Searching among crystals that contain carbon for a given density

Calculations with PET-OMat-S in UPET 0.3.1 are used to find which of 10 crystals that contain carbon reaches a density of 8.0 g/cm³, within 0.3 g/cm³. We go through the candidates one by one. The mean atomic mass is already known for every candidate. It is listed below.

```
candidate     structure  mean atomic mass (u)
TiTaVC3            P3m1                    53
TaNbVC3            Imm2                    60
Zr2Hf2NbC3N2       Imm2                    70
Al8SiCS2N4         Amm2                    24
Na6TeC            P-6m2                    35
TiWCN              P2/m                    64
ZnCo3C            Pm-3m                    51
CeB2C2           P4/mbm                    37
Mn6AlNiC2        P4/mmm                    44
Zr5HfC2N4            Pm                    60
```

We can make use of earlier results for crystals that contain carbon. In those, the mean atomic mass and the density mostly rise together, so a higher mean atomic mass points to a higher density. The search opens with TiWCN, whose density turns out to be 10.7 g/cm³. That is too high, so next we pick a crystal with a lower mean atomic mass: TiTaVC3, at 53 u. It gives 8.6 g/cm³. The last two results define a straight line. It reaches the target at a mean atomic mass of roughly 50 u, so we take ZnCo3C, with 51 u. The result is 8.1 g/cm³. This is within the tolerance of the target, so this crystal is the one we were looking for.